We want the biaxial strain in the (0001) plane at which GeTe (R3m) has a band gap of 0.43 eV, within 0.01 eV. The calculations for this are done with LDA in PySCF. Before these calculations, the crystal structures had been relaxed with a different method, r2SCAN. We can only run the calculations at the following settings: -1.2, 0, +1.2 and +2.4 %. Values in between are not available.

For a start, we try 0 %, which gives 0.29 eV.

Too low. To see which way the value moves, we need a second run, this time at +2.4 %. It gives 0.43 eV. This falls within the tolerance, so the search is finished.